The task is to find which of 9 crystals that contain barium has a linear thermal expansion coefficient at 300 K of 11.79 ×10⁻⁶/K, within 0.40 ×10⁻⁶/K. The linear thermal expansion coefficient at 300 K is calculated for one candidate at a time, with PBEsol in VASP. For each candidate, the Debye temperature is known from previous calculations. The table collects these values.

```
candidate    structure  elastic Debye temperature (K)
Ba2Si             Pnma                         169.28
BaSrMo2O8          I-4                         324.72
Ba2TeSe         P4/mmm                         192.51
BaMg2P2          P-3m1                         388.39
Ba2AsCl           R-3m                         190.81
BaPd2      cubic Laves                         223.68
BaPdAs           P-6m2                         221.18
BaICl           P4/nmm                         169.27
BaGaSnH           P3m1                         271.38
```

The candidates are crystals that contain barium. For such crystals that contain barium, earlier results link a higher Debye temperature with a smaller linear thermal expansion coefficient at 300 K in most cases. The choice relies on this link.

The search starts with Ba2Si. The result is 15.59 ×10⁻⁶/K.

The result is too high. Next comes BaPd2, with a higher Debye temperature of 223.68 K. Its value is 14.29 ×10⁻⁶/K.

The last two results define a straight line. It reaches the target at a Debye temperature of roughly 328.30 K. BaSrMo2O8, at 324.72 K, is the nearest remaining crystal. It yields 12.97 ×10⁻⁶/K.

Too high. The next pick is BaMg2P2, whose Debye temperature is higher, at 388.39 K. The result is 11.70 ×10⁻⁶/K.

This is the crystal sought. The search is complete.